We search 11 crystals that contain aluminium for one with a minimum direct gap of 0.61 eV, give or take 0.10 eV, running r2SCAN+D4 in VASP 6.6.1 for one candidate at a time. The structures come from an earlier relaxation with PBEsol, a different method from the one used here. Known beforehand for all candidates, the mean atomic mass is:

<table>
<tr><th>candidate</th><th>structure</th><th>mean atomic mass (u)</th></tr>
<tr><td>AlGa2BN4</td><td>P-42m</td><td>29.2</td></tr>
<tr><td>AlB4N5</td><td>R3m</td><td>14.0</td></tr>
<tr><td>AlGa2InO6</td><td>R3</td><td>37.7</td></tr>
<tr><td>AlGa4Sb5</td><td>R3m</td><td>91.5</td></tr>
<tr><td>AlBiO3</td><td>R-3c</td><td>56.8</td></tr>
<tr><td>Al2In3P5</td><td>I-4m2</td><td>55.3</td></tr>
<tr><td>Al2O3</td><td>C2/m</td><td>20.4</td></tr>
<tr><td>AlInAsP</td><td>Pmm2</td><td>61.9</td></tr>
<tr><td>AlInCdO4</td><td>R3m</td><td>45.5</td></tr>
<tr><td>InAlSb2</td><td>P3m1</td><td>96.3</td></tr>
<tr><td>GaAlN2</td><td>R-3m</td><td>31.2</td></tr>
</table>

Within crystals that contain aluminium, earlier results show that a higher mean atomic mass mostly means a smaller minimum direct gap. The search relies on this rule for these crystals only.

Al2In3P5 goes first, with a minimum direct gap of 1.67 eV. Above target, so a higher mean atomic mass is next: AlInAsP (61.9 u) gives 1.61 eV. Too high. We pick AlGa4Sb5 with a higher mean atomic mass of 91.5 u and obtain 0.59 eV. This crystal is the one the search looks for, so it stops here.